### A target Young's modulus among crystals that contain aluminium

We look for a Young's modulus of 300 GPa, within 10 GPa, among 16 crystals that contain aluminium. One crystal is calculated at a time. The method is PET-OMat-S, and the program is UPET 0.3.1.

The following values of the formation energy were calculated earlier. There is one per candidate.

| candidate | formation energy (eV/atom) |
|---|---|
| YScAlGaN4 (Pm) | -1.23 |
| ScAlGa3InN6 (R3) | -0.73 |
| Al6PtRh4Ir (P4/mmm) | -1.03 |
| NbAl5 (P6_322) | -0.22 |
| Al6InN7 (R-3m) | -0.99 |
| Al7InP8 (P-3m1) | -0.28 |
| Ta3Mn3Al2 (R3m) | -0.14 |
| Ta2NbAl9 (Fmmm) | -0.36 |
| AlN (wurtzite) | -1.47 |
| AlGaInSb3 (Imm2) | -0.12 |
| Al2NiAgSn2 (P-6m2) | 0.08 |
| AlGa8InSb10 (Pm) | -0.13 |
| Nb2Al3Ni (P6_3/mmc) | -0.51 |
| NbAl2Ru (I-4m2) | -0.35 |
| AlPtIr (P3m1) | -0.56 |
| AlAgPtRh (Pmmm) | -0.40 |

Earlier results for crystals that contain aluminium show a trend. Those with a higher formation energy mostly have a lower Young's modulus. This trend guides the choice of candidates. The first candidate is Nb2Al3Ni. Its Young's modulus comes out as 261 GPa. This lies below the target. Next is ScAlGa3InN6, whose formation energy is lower, at -0.73 eV/atom. Its result is 196 GPa. ScAlGa3InN6 did not follow the tendency. Its result is further from the target. The formation energy is not the whole story, and the search goes on. For YScAlGaN4, chosen for its lower formation energy of -1.23 eV/atom after a result that was too low, the calculation gives 121 GPa. This goes against the rule of thumb. YScAlGaN4 moved the result away from the target. Factors other than the formation energy play a part. With the result too low, AlN follows, having a lower formation energy of -1.47 eV/atom. It gives 304 GPa. This crystal meets the target. No further candidates were checked.